Among 10 crystals of three elements, we search for one with a mean nearest-neighbour distance of 2.494 Å within 0.030 Å, calculating each candidate separately with SevenNet-l3i5 in SevenNet. The candidates, with their known mean atomic mass, are:

```
candidate         mean atomic mass (u)
AlGa2As3 (P3m1)                     65
ZrTi3O8 (P-4m2)                     30
Ti3SiO4 (Imm2)                      29
Mg2Cd3Te5 (R3m)                    102
TaCo2Cu (P4/mmm)                    91
Zr3Hf3O2 (P321)                    105
MnCdTe2 (P-3m1)                    106
MnZnTe2 (P4/mmm)                    94
Ti3CrN4 (Pm-3m)                     31
Ti3TaSi8 (Cm)                       46
```

Since earlier results for crystals of three elements show that a higher mean atomic mass mostly comes with a larger mean nearest-neighbour distance, the mean atomic mass serves as a guide.

A first calculation on Mg2Cd3Te5 returns 2.840 Å.

To bring the result down, the search picks a crystal with a lower mean atomic mass: AlGa2As3 (65 u). It gives 2.486 Å.

Here we have found the crystal in question, and no further run is needed.